**ScAl2InN4 (Imma): the thickness of a film with (110) faces required for a prescribed mean nearest-neighbour distance**

The aim was to find the thickness of a film with (110) faces that brings the mean nearest-neighbour distance of ScAl2InN4 (Imma) to 2.071 Å, within a tolerance of 0.001 Å, on the basis of MACE-MPA-0 calculations carried out in MACE 0.3.16. Runs can be carried out only at 4.3, 6.5, 8.7 and 10.8 Å, with no intermediate settings.

Starting at 4.3 Å, we obtain 2.054 Å.

With the first run placed at one end of the range of settings and its result too low, all remaining candidates lie on a single side. Among them, 8.7 Å comes next, and it gives 2.074 Å.

The target thus lies between the results at 4.3 Å and 8.7 Å, so the next run was made at 6.5 Å, between the two, giving 2.071 Å.

With this result inside the tolerance, the search stops, having taken three runs in total.